Which of these 13 crystals of the WC type that contain molybdenum has a formation energy of 0.3734 eV/atom, within 0.0400 eV/atom? To find out, I calculate the formation energy for one candidate at a time with PBEsol in VASP.

From earlier calculations, the volume per atom of each candidate is already known. Here they are:

| candidate | volume per atom (Å³) |
|---|---|
| IrMo | 14.6 |
| RhMo | 14.3 |
| AgMo | 15.9 |
| MoN | 9.9 |
| HfMo | 18.4 |
| MoC | 10.2 |
| RuMo | 14.3 |
| PtMo | 15.0 |
| MoP | 14.1 |
| MoB | 11.2 |
| MoSb | 19.3 |
| MoGe | 15.6 |
| NiMo | 13.0 |

Earlier results for crystals of the WC type that contain molybdenum show that those with a larger volume per atom mostly have a higher formation energy, so I used that to guide the choice. The first calculation, for RhMo, gave -0.1181 eV/atom. Since the result is below the target, I moved to a larger volume per atom and took HfMo (18.4 Å³), which gave 0.3618 eV/atom. That matches the target of 0.3734 eV/atom within the tolerance, so this is the crystal I was looking for. It took two runs to find it.